A search was made for the share of Sc replaced by Ga at which the bulk modulus of Sc2GeO5 (C2/c) equals 153.8 GPa to within 1.0 GPa, using r2SCAN as implemented in the unnamed plane-wave code. Calculations are available only at 0, 33.3, 41.7, 91.7 and 100 %, so the search is confined to these settings.

The value obtained at 41.7 %, the starting point, is 160.7 GPa. To learn how the value responds, a second run at 33.3 % follows the first, too high, result. It gives 157.8 GPa. Continuing in the same direction, the calculation at 0 % gives 153.8 GPa. This lies within the tolerance, and the search ended there.